Among 10 crystals that contain yttrium, one with a volume per atom of 12.138 Å³ (tolerance 0.400 Å³) is sought. Candidates are calculated one by one using PBE in CP2K 2026.2. The table below gives the mean atomic mass of every candidate, known in advance.

| candidate | mean atomic mass (u) |
|---|---|
| YAlO3 (Imma) | 33 |
| YPO4 (I4_1/amd) | 31 |
| LaYGa4Pt4 (P4mm) | 129 |
| YSi2 (P6/mmm) | 48 |
| K2LaYTe4 (C2/m) | 102 |
| YAl2InO6 (R32) | 35 |
| Y2Ru2SiGe (Pmn2_1) | 80 |
| LaY3Zr4O14 (R-3m) | 45 |
| Y2Sc2AlN5 (R3m) | 36 |
| Y2GaN3 (I4/mmm) | 48 |

Guiding rule, from earlier results for crystals that contain yttrium: the mean atomic mass and the volume per atom mostly rise together, so a higher mean atomic mass points to a larger volume per atom.

Starting with LaY3Zr4O14, the calculated volume per atom is 13.649 Å³. The result is too high. Y2Sc2AlN5, with a lower mean atomic mass (36 u), follows and gives 12.232 Å³. The value agrees with 12.138 Å³ within tolerance, which identifies this crystal as the one being searched for.